Selecting a crystal with a target Fermi velocity from crystals that contain vanadium

Calculations with WC in Elk are used to search 9 crystals that contain vanadium for one whose Fermi velocity comes to 4.7 ×10⁵ m/s, allowing a deviation of 0.1 ×10⁵ m/s, with one candidate calculated at a time. The calculations start from crystal structures that had already been relaxed with PBEsol. The table below lists the candidates together with their mean atomic mass, which is already known.

| candidate | structure | mean atomic mass (u) |
|---|---|---|
| VN | rock salt | 32.47 |
| NbVCS | R3m | 46.98 |
| NbVC | P3m1 | 51.95 |
| NbVCN | R3m | 42.47 |
| VMoN2 | P4/mmm | 43.73 |
| VRuSi | half-Heusler | 60.03 |
| V2Ni | antifluorite | 53.53 |
| NbV | CsCl type | 71.92 |
| VAlCo2 | Heusler | 48.95 |

Among crystals that contain vanadium, a higher mean atomic mass has mostly gone together with a lower Fermi velocity in earlier results, which provides a guide for the search. The first crystal calculated is V2Ni, which gives 2.5 ×10⁵ m/s. Because the value is below the target, NbVCN is tried next, since its mean atomic mass of 42.47 u is lower. It returns 4.7 ×10⁵ m/s. With this result, the crystal in question is identified as the one that was sought, after two runs in total.